Tuning the density of Si3GeO8 (R-3) by biaxial strain in the (0001) plane

The target was a density of 4.953 g/cm³ for Si3GeO8 (R-3), with a tolerance of 0.010 g/cm³, and the setting to find was the biaxial strain in the (0001) plane. All runs used PBEsol in VASP 6.6.1. The set of settings open to calculation was -1.5, 0, +1.5 and +3 %, and nothing else.

I started at -1.5 %, which gave 5.226 g/cm³. The result so far was too high, and stretching a crystal usually lowers its density. That pointed to +1.5 % as the next setting, which gave 5.037 g/cm³. A straight line through the last two runs reached the target at about +2.8 %. The nearest available setting was +3 %, which gave 4.958 g/cm³. That was within the tolerance of the target, so the search stopped there.